Using MACE-MPA-0 as run in MACE 0.3.16, calculations are performed for CaMnBiAs (I4/mmm) at several values of the biaxial strain in the (001) plane until its volume per atom lies within 0.070 Å³ of 24.973 Å³. For this question, the available settings are 0, +1.5, +3 and +4.5 %. Runs at any setting in between cannot be made.

At +1.5 %, the first run gives a value of 25.427 Å³. Stretching a crystal usually gives it more volume, as is known from physics. With the current value too high, this fixes the side on which the next setting lies, and 0 % was therefore run. Its result was 24.932 Å³. With this result the target of 24.973 Å³ is met within the tolerance, and the search ends.